## Finding the share of Al replaced by Sc that gives AlAgO2 (R-3m) a chosen volume per atom

We want the volume per atom of AlAgO2 (R-3m) at 13.621 Å³, within 0.100 Å³. Calculations with PBEsol in VASP 6.6.1 tell us which share of Al replaced by Sc achieves this. We restrict the search to 0, 33.3, 66.7 and 100 %, since these are the only settings at which a run is possible.

We begin at 66.7 %, which gives 12.649 Å³.

The result is below the target. To find the direction, we run at 0 % as well, and obtain 10.952 Å³.

That moves us away from the target. We turn round and run at 100 %, which gives 13.574 Å³.

That value lies close enough to the target, 13.621 Å³, and we stop after three runs.